This search varies the share of S replaced by Se for SiS2 (CdI2 type). The target volume per atom is 21.211 Å³, within 0.200 Å³. Each run is a calculation with r2SCAN+D3(BJ) in the unnamed code. The available settings are 0, 25, 50, 87.5 and 100 %. No other setting can be run.

Run 1 is at 100 %. It gives 21.491 Å³. The value from the first run is too high. That run used an extreme setting, so only one direction is left. We take 87.5 % next. The result is 21.077 Å³. The target 21.211 Å³ is met within the tolerance. The search ends here. An interpolation between runs gives about 91.5 % for exactly 21.211 Å³.